We look for a crystal among 11 crystals that contain aluminium with a bulk modulus of 83.6 GPa, to within 6.0 GPa. Each run covers one candidate, with PBEsol in the unnamed plane-wave code. Earlier calculations have already provided the formation energy of every candidate:

| candidate | formation energy (eV/atom) |
|---|---|
| Sc2AlN3 (P4/mmm) | -1.71 |
| Al3Cu5 (Cmmm) | -0.20 |
| Al3SbAsP (Pmm2) | -0.34 |
| Al6Sb5P (Pmm2) | -0.17 |
| Zn2Al7 (P-31m) | 0.01 |
| TaAl2SbO8 (Cm) | -2.51 |
| AlIn5Sb4As2 (Cm) | -0.11 |
| AlAuS2 (P6_3/mmc) | -0.75 |
| YAl4N5 (I4/mmm) | -1.19 |
| HfAl2W3C2 (P3m1) | -0.23 |
| Sc2AlGaO6 (P-6m2) | -3.06 |

In earlier results for crystals that contain aluminium, the bulk modulus is mostly lower where the formation energy is higher. This is used to pick candidates. Run 1, Al3Cu5: 142.3 GPa. This is too high, so next is a crystal with a higher formation energy: Zn2Al7, with 0.01 eV/atom. It gives 83.7 GPa. The target of 83.6 GPa is met, and the search ends with this crystal.